# Screening crystals that contain boron for a chosen transverse speed of sound

Using MACE-MPA-0 in MACE, we calculate the transverse speed of sound of 13 crystals that contain boron one at a time until we find one that reaches 5.2 km/s within 0.1 km/s.

The following table summarises the volume per atom for all candidates, as obtained in earlier calculations.

```
candidate	structure	volume per atom (Å³)
GaB3Sb3P	R3m	18.7
Co2PdB	Pnma	10.6
CoNi3B2	Fmm2	8.8
TlBO3	R-3c	12.1
VMnB2	Amm2	8.6
InBP2	P3m1	18.3
GaB3SbAs3	Pmm2	17.2
MgHfB2O6	R-3	10.1
Mn2SiB	Pmn2_1	10.1
AlGaBN3	P3m1	9.4
TiTaB2	R-3m	11.8
ScNbB2	Pmc2_1	12.2
BaGaBO4	Pnma	13.1
```

For crystals that contain boron, earlier results suggest that the volume per atom and the transverse speed of sound tend to move in opposite directions: a larger volume per atom mostly comes with a lower transverse speed of sound. This helps us choose among the candidates.

The first candidate is BaGaBO4, and the calculation gives a transverse speed of sound of 2.8 km/s. To raise the result, a candidate with a smaller volume per atom is selected: VMnB2 (8.6 Å³), giving 5.3 km/s. This crystal thus meets the target of 5.2 km/s within the tolerance, and the search is complete after two runs.